The target is a density of 4.7 g/cm³ for BaZnBO3F (P-6), with a tolerance of 0.1 g/cm³. The setting varied is share of Zn replaced by Mg, and each point is calculated with PBE in GPAW. No settings other than 0, 33.3, 66.7 and 100 % can be run.

A first calculation at 33.3 % returns 4.5 g/cm³.

With the value too low and only one point so far, the next calculation is placed at 100 %, which yields 4.1 g/cm³.

The step went the wrong way, so we try the other side, at 0 %, and obtain 4.7 g/cm³.

This is within the tolerance, so the search ends after three runs.